### Searching crystals that contain tin for a wanted formation energy

Among 11 crystals that contain tin, which one reaches a formation energy of -2.214 eV/atom, to within 0.100 eV/atom? Candidates are calculated one by one with LDA in Quantum ESPRESSO. For each candidate, the table below lists the volume per atom from earlier calculations.

| candidate | structure | volume per atom (Å³) |
|---|---|---|
| BeSnS2 | P-4m2 | 20.250 |
| MgSnN2 | R3m | 13.692 |
| SnSiO4 | Cmmm | 9.706 |
| SnO | P4/nmm | 16.400 |
| Ti2GeSnC2 | P3m1 | 15.959 |
| FeSn | P6/mmm | 16.441 |
| Au3Sn | P-6m2 | 18.299 |
| SnO2 | fluorite | 10.687 |
| Cr3Sn | Pm-3n | 12.910 |
| LaSnPb2 | P4/mmm | 27.416 |
| SnGeSiC | P3m1 | 17.317 |

For crystals that contain tin, earlier results suggest that a larger volume per atom mostly goes with a higher formation energy, and the choice of candidates follows this. The calculation for Ti2GeSnC2, the first candidate, gives 0.222 eV/atom. Above target. The next choice is SnO2, with a smaller volume per atom of 10.687 Å³, giving -1.793 eV/atom. Since the value is too high, a smaller volume per atom is needed. SnSiO4 has 9.706 Å³ and gives -2.437 eV/atom. Summary after three runs: the search found no crystal. With -2.214 eV/atom as the target, the search rule and the results in hand place the wanted volume per atom between 9.706 Å³ and 10.687 Å³, and no remaining candidate has a value there. The closest result was -2.437 eV/atom, for SnSiO4.